From a set of 15 crystals with the wurtzite structure, a crystal with a minimum direct gap of 8.7 eV, within 0.3 eV, is to be found. For this, r2SCAN+rVV10 calculations in VASP are carried out on one candidate after another.

The table below lists the mean nearest-neighbour distance of each candidate, as obtained in earlier calculations.

| candidate | mean nearest-neighbour distance (Å) |
|---|---|
| GaAs | 2.44 |
| AlAs | 2.45 |
| SnO | 2.17 |
| InAs | 2.63 |
| GaN | 1.95 |
| ZnO | 1.97 |
| BN | 1.56 |
| BAs | 2.06 |
| SiSn | 2.60 |
| GeC | 1.98 |
| CdTe | 2.82 |
| InP | 2.55 |
| SiGe | 2.40 |
| BeO | 1.64 |
| MgTe | 2.79 |

The choice of the next candidate is guided by earlier results for crystals with the wurtzite structure, in which a larger mean nearest-neighbour distance is mostly accompanied by a smaller minimum direct gap. The search starts with SnO, for which the calculation gives 1.5 eV. To bring the result up, a candidate with a smaller mean nearest-neighbour distance is needed. The next calculation is for BeO, with a mean nearest-neighbour distance of 1.64 Å, and gives 8.5 eV. This lies within the tolerance, and the crystal is accordingly the one being looked for.